The goal is an effective electron mass of 0.10 mₑ, within 0.02 mₑ. We test 10 crystals of three elements one by one, using PW91 in SIESTA 5.4.2.

The band gap of the candidates, from earlier calculations, is listed below.

```json
[
  {"candidate": "BaLiF3 (cubic perovskite)", "band gap (eV)": 6.68},
  {"candidate": "Si2GeO6 (C2)", "band gap (eV)": 4.30},
  {"candidate": "GeC2O6 (C222)", "band gap (eV)": 3.62},
  {"candidate": "Pb6SeS5 (P-6m2)", "band gap (eV)": 1.36},
  {"candidate": "Cd4HgS5 (R3m)", "band gap (eV)": 0.66},
  {"candidate": "ScGaSb2 (P3m1)", "band gap (eV)": 0.39},
  {"candidate": "NaLiS (half-Heusler)", "band gap (eV)": 3.07},
  {"candidate": "Mg4CdS5 (R3m)", "band gap (eV)": 2.35},
  {"candidate": "ZnIn2Se4 (Aem2)", "band gap (eV)": 0.88},
  {"candidate": "Si2SnC3 (P3m1)", "band gap (eV)": 0.72}
]
```

Among crystals of three elements, those with a larger band gap mostly have a larger effective electron mass, according to earlier results. The search uses this trend. We start with Si2SnC3. It gives 0.31 mₑ. This is too high, so a crystal with a smaller band gap is next: ScGaSb2, with 0.39 eV. It gives 0.07 mₑ. Since this is too low, a crystal with a larger band gap is taken next: Cd4HgS5, with a band gap of 0.66 eV, which gives 0.09 mₑ. Cd4HgS5 yields 0.09 mₑ, which meets the target. The search ends here.